**Finding the right shear strain between [11-20] and [1-100] for the mean nearest-neighbour distance of BN (P6_3/mmc)**

The aim was a mean nearest-neighbour distance of 1.4502 Å for BN (P6_3/mmc), within 0.0010 Å, by adjusting the shear strain between [11-20] and [1-100]. All runs were rev-vdW-DF2 calculations in VASP. The set-up only allows runs at 0, +2.25, +4.5 and +6.75 %, so I can't check any intermediate values.

A first calculation at +6.75 % came out at 1.4256 Å. The opening run took the setting at one limit of the range and fell short. Every remaining candidate therefore lay on one side, and +2.25 % came next, giving 1.4414 Å. Fitting a straight line to the last two runs points to about -0.3 %. The run at 0 %, as close to that as the settings allow, gave 1.4497 Å. That falls within the tolerance, so no further runs were needed.